Using VASP with PBEsol, we searched for the biaxial strain in the (0001) plane that brought the volume per atom of Al2PN (R3m) to 14.35 Å³, within a tolerance of 0.07 Å³. Only the settings -3, -1.5, 0, +1.5 and +3 % were available for the calculations.

The starting point was -1.5 %, with a result of 14.61 Å³.
The next step followed from the fact that stretching a crystal usually gives it more volume. Given that the value so far was too high, -3 % was evaluated and produced 14.33 Å³.
This met the target of 14.35 Å³ within the tolerance, completing the search after two runs.
Exactly 14.35 Å³ would be reached at about -2.89 %, as estimated by interpolation between the runs.